Among 11 films that contain nitrogen, I looked for one with a minimum direct gap of 0.504 eV, within 0.100 eV, calculating the minimum direct gap with PBEsol in Quantum ESPRESSO for one candidate at a time. As a starting point, here are the mean nearest-neighbour distances of the candidates from earlier calculations.

```
candidate       crystal structure                     film  mean nearest-neighbour distance (Å)
InAlN2(11-20)                   –   8 Å, In at the surface                                 1.92
LiMgN(001)                   Pnma                   10.0 Å                                 2.01
Sr2CN2Cl2(100)               C2/m                    4.8 Å                                 2.00
Al5Ga2N7(110)                   –  11 Å, Ga at the surface                                 1.87
BaHfN2(11-20)                 R3m                    5.5 Å                                 2.12
CsReN2F2(001)                C2/c                    9.2 Å                                 1.99
Ga2PN(100)                 Pmn2_1                    3.5 Å                                 1.95
Sc3AlInN5(010)               Imm2                    9.0 Å                                 2.15
Sc2GaN3(001)               I4/mmm                   19.7 Å                                 2.13
ScAlN2(110)                P4/mmm                    6.4 Å                                 2.06
B2PN(11-20)                  P3m1                    5.8 Å                                 1.57
```

Among films that contain nitrogen, a larger mean nearest-neighbour distance has mostly gone together with a smaller minimum direct gap in earlier results, and this guided the search.

The first candidate was BaHfN2(11-20), for which the minimum direct gap came out as 0.206 eV. To bring the value up, the next crystal needed a smaller mean nearest-neighbour distance. I took LiMgN(001), with 2.01 Å, and the result was 0.558 eV. This is the crystal I was looking for, so the search ends here.